The question is which biaxial strain in the (001) plane brings the density of TiSi (Cmmm) to 4.302 g/cm³, within 0.006 g/cm³. Calculations with r2SCAN in the unnamed code answer it. The available settings are limited to 0, +0.75, +1.5 and +2.25 %.

First run, at +0.75 %: 4.346 g/cm³. The last result was too high. Given that stretching a crystal usually lowers its density, +1.5 % is chosen next. It yields 4.305 g/cm³. This meets the target of 4.302 g/cm³ within tolerance, so no further runs are needed.